# Locating a crystal with a chosen bulk modulus among crystals that contain carbon

This protocol describes a search through 9 crystals that contain carbon for a bulk modulus of 287.57 GPa, within 3.00 GPa. The candidates are calculated one by one with the unnamed plane-wave code at the r2SCAN+D3(BJ)-ATM level. For each candidate, the volume per atom is known from previous calculations, as listed here.

| candidate | volume per atom (Å³) |
|---|---|
| Zr2CN (P4/mmm) | 12.474 |
| Zr3TaC4 (Pm-3m) | 12.407 |
| TaC (P6_3/mmc) | 12.957 |
| ZrTaC2 (P4/mmm) | 11.902 |
| ZrTa3C4 (Pm-3m) | 11.449 |
| TaC (rock salt) | 11.046 |
| ZrC (rock salt) | 12.985 |
| K2PdC2 (P-3m1) | 23.384 |
| TaC (zinc blende) | 13.853 |

The choice is guided by earlier results for crystals that contain carbon. In those, crystals with a larger volume per atom mostly show a lower bulk modulus.

The first candidate is TaC (zinc blende). Its bulk modulus comes out as 239.98 GPa. We are below the target and go to a smaller volume per atom: the calculation for ZrTaC2, with a volume per atom of 11.902 Å³, yields 287.24 GPa. Hence this crystal is the one we set out to find, and the search ends.